Dependence of the mean nearest-neighbour distance of Li8S3O (Pm-3m) on the biaxial strain in the (001) plane

At what biaxial strain in the (001) plane does the mean nearest-neighbour distance of Li8S3O (Pm-3m) come to 2.269 Å, within 0.002 Å? To find out, calculations were run with PET-OMAD-S in UPET 0.3.1. Calculations are available only at the settings 0, +0.75, +1.5 and +2.25 %.

A first calculation at 0 % gives a value of 2.236 Å. The value so far is too low. Since stretching a crystal usually moves its atoms apart, the next run used +0.75 %, which gave 2.247 Å. A linear estimate from the last two results places the target near +2.25 %. The closest setting that can be used is +2.25 %, and it yields 2.268 Å. That result is within the tolerance, and the search is complete after three runs.